One of 11 sheets that contain cadmium is to be identified whose ionisation energy comes to 8.783 eV, within 0.040 eV. The candidates are calculated in turn with PBE+D3(BJ) in Quantum ESPRESSO 7.5.

The mean nearest-neighbour distance of each candidate is known from earlier calculations and is listed in the following table.

```
candidate	form	mean nearest-neighbour distance (Å)
ZnCdCl4	single layer	2.51
CaCdCl4	single layer	2.68
CdF2	parallel, F over a deeper F	2.28
Cd2AsI	single layer	2.69
ZnCdBr4	2 layers	2.67
CdBr2	2 layers	2.80
CdCl2	parallel, Cl over a deeper Cl	2.65
CdHgCl4	single layer	2.67
ZnCd2Cl6	2 layers	2.55
CdHgBr4	2 layers	2.81
ZnCd3Cl8	2 layers	2.58
```

In earlier results for sheets that contain cadmium, the mean nearest-neighbour distance and the ionisation energy mostly move in opposite directions, a larger mean nearest-neighbour distance corresponding to a lower ionisation energy. This trend directs the search.

CdCl2 is calculated first and gives 7.987 eV.

The result falls short of the target. The next candidate is therefore ZnCd3Cl8, whose mean nearest-neighbour distance is smaller at 2.58 Å. Its result is 7.879 eV.

The rule of thumb fails for ZnCd3Cl8, whose result moved away from the target. Factors other than the mean nearest-neighbour distance evidently contribute, and further candidates are examined. Being below the target, the result points to a crystal with a smaller mean nearest-neighbour distance. For ZnCdCl4, with 2.51 Å, the calculation gives 7.850 eV.

The result for ZnCdCl4 moved away from the target, contrary to the rule of thumb, so the mean nearest-neighbour distance alone does not determine the outcome. The search continues. Being below the target, the result points to a crystal with a smaller mean nearest-neighbour distance. For CdF2, with 2.28 Å, the calculation gives 8.782 eV.

With this result the search among the crystals is complete, after four runs.